We search 15 crystals of space group C2/m for a degree of spin polarisation near the Fermi level of 70.3 %, within 1.0 %, running r2SCAN in the unnamed plane-wave code on a single candidate at each step. All calculations use structures relaxed beforehand with PBE.

The table below lists the known mean atomic mass for every candidate.

\begin{tabular}{lr}
\hline
candidate & mean atomic mass (u) \\
\hline
ZrVCr4C4 & 39.8 \\
NiPt & 126.9 \\
MgNiPd2O4 & 45.0 \\
FeNi & 57.3 \\
Sr2HfRuO6 & 55.1 \\
HfVCr4C4 & 48.5 \\
CoCu & 61.2 \\
CoNi2Pt & 92.8 \\
Ni3Pt & 92.8 \\
MnNiPd2O4 & 48.8 \\
Ni2AgAu & 105.6 \\
MnFe6 & 55.7 \\
Fe2Co5 & 58.1 \\
Nb4VN5 & 49.3 \\
FeCo & 57.4 \\
\hline
\end{tabular}

For crystals of space group C2/m, earlier results indicate that the mean atomic mass and the degree of spin polarisation near the Fermi level mostly rise together. The search therefore picks candidates by their mean atomic mass.

The first candidate is Fe2Co5, with a degree of spin polarisation near the Fermi level of 59.1 %. Since the value is too low, the next choice is CoCu, with a higher mean atomic mass of 61.2 u. The calculation returns 65.3 %. The result lies below the target. We move to a higher mean atomic mass and take CoNi2Pt (92.8 u), which yields 70.3 %. This crystal matches the target of 70.3 %, so no further candidate is needed.